This search covers 12 crystals that contain palladium. The goal is a degree of spin polarisation near the Fermi level of 61 %, within 2 %. Each candidate is calculated in turn with PBE in VASP.

For reference, the table gives the volume per atom of all candidates. The numbers are from earlier calculations.

```
candidate,volume per atom (Å³)
Co3Pd2 (R-3m),12.90
TiPdPt2 (P4mm),15.52
Fe2Co2NiPd3 (P2/m),13.02
Ni3Pd (Fm-3m),12.22
FePd3 (C2/m),14.70
Co7Pd3 (P3m1),12.41
Ni3Pd (R-3m),12.20
MnFe3Co2Pd2 (P4mm),12.92
FeNiPdPt (Cmmm),13.69
Ni2Pd (P-3m1),12.60
CrPd3 (R-3m),14.46
Co4Pd (Immm),11.89
```

Among crystals that contain palladium, a larger volume per atom usually goes with a lower degree of spin polarisation near the Fermi level. The search uses this to pick the next candidate.

The search starts with Ni3Pd (R-3m). The result is 77 %. The last result is too high. A larger volume per atom should help, so MnFe3Co2Pd2 (12.92 Å³) is calculated. It gives 48 %. The linear estimate for the volume per atom is about 12.60 Å³. Of the remaining crystals, Ni2Pd is closest, at 12.60 Å³. The value is 77 %. The last two results, joined by a straight line, suggest a volume per atom of about 12.78 Å³. Co3Pd2 is nearest among those left, at 12.90 Å³. It gives 71 %. The search ends here without a match. Based on the results so far and the rule that guided the search, the wanted crystal should have a volume per atom between 12.90 Å³ and 12.92 Å³. None of the untried candidates falls in that range. The closest result was that of Co3Pd2, at 71 %.